We searched for the pressure at which the lattice parameter b of Y2ScAlN4 (P2/m) equals 3.275 Å to within 0.002 Å. All runs used SevenNet-l3i5 as implemented in SevenNet 0.13.0. Calculations are available only at 0, 2, 4 and 6 GPa.

The initial run at 4 GPa resulted in 3.253 Å.

So far the result is too low. It is known that pressure usually shortens the lattice parameters. The search therefore moves to 0 GPa. There the value is 3.275 Å. This lies within the tolerance of the target value. No further runs are needed.